The search for a given minimum direct gap among crystals that contain selenium

Which of 9 crystals that contain selenium has a minimum direct gap of 0.838 eV, within a tolerance of 0.020 eV? To answer this, the minimum direct gap of individual candidates is calculated in turn with SCAN in VASP. The calculations were performed on crystal structures that had first been relaxed with PBEsol. The following table lists the known mean atomic mass of each candidate.

```
candidate,mean atomic mass (u)
Zn3Cd3HgSe7 (R3m),91.9
Cd5Te3Se2 (R3m),110.3
Zn4CdSe5 (R3m),76.9
Zr3HfSe8 (I-42m),90.3
AlInSe3 (R32),75.7
InTlSe2 (I4/mcm),119.3
GePbTeSe (R3m),121.6
Bi3SbTe5Se (Cm),146.6
Pb2SeS (R-3m),131.4
```

As earlier results for crystals that contain selenium show, those with a higher mean atomic mass mostly have a smaller minimum direct gap, and this relationship informs the order in which candidates are examined. The search begins with Cd5Te3Se2, for which the calculation gives 0.559 eV. Since the result falls short of the target, the next candidate is chosen with a lower mean atomic mass. This is Zn3Cd3HgSe7, with a mean atomic mass of 91.9 u, and its calculation yields 0.507 eV. The result for Zn3Cd3HgSe7 moved away from the target, contrary to the rule of thumb, which shows that the mean atomic mass is not the only factor. To raise the result, a candidate with a lower mean atomic mass is selected, namely AlInSe3 (75.7 u). It yields 0.850 eV. As this value is within the tolerance of the target, the search is concluded, and this crystal is the one sought.